The task is to find the biaxial strain in the (001) plane at which the strain normal to the plane of LiHO (P4/nmm) reaches −2.280 %, within 0.200 %. This is determined by calculations with LDA in Quantum ESPRESSO 7.5. Calculations are available only at the following settings: -2, -1, +1 and +2 %.

Run 1 at −2 % gives 1.851 %. So far the value is too high. It is known that a crystal that is stretched in a plane usually gets thinner across it. The next setting is therefore −1 %, which gives 0.994 %.

A straight line through the last two runs reaches the target at about +2.8 %. The nearest available setting is +2 %, which gives −2.234 %. The result is within the tolerance, so no further runs are needed. Total: three runs.